### Screening films that contain titanium by net spin moment per atom

Of 10 films that contain titanium, we looked for one with a net spin moment per atom of 0.108 μB to within 0.010 μB, calculating the net spin moment per atom with LDA in SIESTA 5.4.2 for one candidate at a time. The geometries used here came from an earlier relaxation with PBE. Values of density of states near the Fermi level for all candidates were already available from earlier calculations:

```json
[
  {"candidate": "TiFe2Mo(110)", "crystal structure": "P4/mmm", "film": "6.3 Å", "DOS within 0.2 eV of the Fermi level (states/eV per atom)": 0.94},
  {"candidate": "Ti2Nb4C3(10-10)", "crystal structure": "–", "film": "8 Å, Ti at the surface", "DOS within 0.2 eV of the Fermi level (states/eV per atom)": 0.99},
  {"candidate": "TiAlFe2(110)", "crystal structure": "–", "film": "8 Å, Ti at the surface", "DOS within 0.2 eV of the Fermi level (states/eV per atom)": 1.11},
  {"candidate": "TiRuO4(010)", "crystal structure": "Cmmm", "film": "13.3 Å", "DOS within 0.2 eV of the Fermi level (states/eV per atom)": 0.63},
  {"candidate": "Ti2Ta3W5(010)", "crystal structure": "–", "film": "12 Å, Ti at the surface", "DOS within 0.2 eV of the Fermi level (states/eV per atom)": 1.16},
  {"candidate": "TiPtSi2(010)", "crystal structure": "–", "film": "7 Å, Ti at the surface", "DOS within 0.2 eV of the Fermi level (states/eV per atom)": 0.74},
  {"candidate": "TiVO4(100)", "crystal structure": "I-4m2", "film": "7.5 Å", "DOS within 0.2 eV of the Fermi level (states/eV per atom)": 0.46},
  {"candidate": "TiTaO4(010)", "crystal structure": "Cmmm", "film": "3.4 Å", "DOS within 0.2 eV of the Fermi level (states/eV per atom)": 0.39},
  {"candidate": "Ti2CrN3(110)", "crystal structure": "I4/mmm", "film": "8.4 Å", "DOS within 0.2 eV of the Fermi level (states/eV per atom)": 0.31},
  {"candidate": "TiWCN(11-20)", "crystal structure": "P3m1", "film": "8.7 Å", "DOS within 0.2 eV of the Fermi level (states/eV per atom)": 0.69}
]
```

Among films that contain titanium, earlier results had shown that the net spin moment per atom was mostly smaller where the density of states near the Fermi level was higher. We used this to pick candidates.

We started with Ti2CrN3(110), which gave 0.439 μB.

The value exceeded the target, so we moved to a higher density of states near the Fermi level and took Ti2Nb4C3(10-10) (0.99 states/eV per atom), which gave 0.000 μB.

Following a straight line through the last two points to a density of states near the Fermi level of about 0.82 states/eV per atom, we chose TiPtSi2(010) (0.74 states/eV per atom). The result was 0.000 μB.

Since the result was too low, we chose TiVO4(100), with a lower density of states near the Fermi level of 0.46 states/eV per atom. It gave 0.128 μB.

Since the result was too high, we chose TiRuO4(010), with a higher density of states near the Fermi level of 0.63 states/eV per atom. It gave 0.104 μB.

This was the crystal being looked for, and the search ended there.